**Finding the pressure at which Ta2NbRu4W (P4mm) reaches a target volume per atom**

Which pressure gives Ta2NbRu4W (P4mm) a volume per atom of 15.28 Å³? We accept results within 0.03 Å³. The calculations use UPET 0.3.1 with PET-MAD-S 1.6. The available settings are 0, 2, 4 and 8 GPa. Runs at any other setting are not possible.

At 0 GPa, the first run gives 15.56 Å³.

With the value too high, and knowing that pressure lowers the volume per atom, we choose 2 GPa. This run gives 15.41 Å³.

A straight line through the last two runs reaches the target at about 3.7 GPa. The nearest available setting is 4 GPa. It gives 15.27 Å³.

That is within the tolerance, so the search stops here.